Searching crystals of space group Cm for a target minimum optical phonon frequency

Among 12 crystals of space group Cm, we look for one whose minimum optical phonon frequency equals 82.19 cm⁻¹ to within 4.00 cm⁻¹. The minimum optical phonon frequency is calculated with PET-OMAD-S in UPET, one candidate after another. For each candidate the mean atomic mass is already known, as the following table shows.

```
candidate    mean atomic mass (u)
AlGa2In3N6                  49.58
AlIn5As6                    87.55
Ge3SnSe4                    81.56
Ga4B3P7                     37.72
Si3Ge2Sn3C4                 52.81
Si4GeSn                     50.61
Al2Ga3Sb4As                 82.51
TaNbSb2                    129.34
Ga3In3Sb5As                103.11
Hf2Ti3VN6                   52.96
GaB5As3N3                   32.55
Al4SbAs2P                   51.31
```

Within crystals of space group Cm, earlier results show that a lower minimum optical phonon frequency is mostly found together with a higher mean atomic mass, and we let this guide the choice. For the first candidate, Al2Ga3Sb4As, the minimum optical phonon frequency comes to 51.21 cm⁻¹. Since the value is too low, the search turns to a lower mean atomic mass, choosing Si3Ge2Sn3C4 (52.81 u). It gives 19.80 cm⁻¹. Contrary to the rule of thumb, Si3Ge2Sn3C4 took us further from the target, which shows that the mean atomic mass does not decide everything. The search goes on. To raise the result, a candidate with a lower mean atomic mass is selected: GaB5As3N3 (32.55 u), giving 145.73 cm⁻¹. If we draw a straight line through the last two results, the target falls at a mean atomic mass of roughly 42.77 u. The closest remaining candidate is Ga4B3P7, at 37.72 u, which yields 83.09 cm⁻¹. The result lies close enough to the target of 82.19 cm⁻¹, and this crystal is therefore the one sought.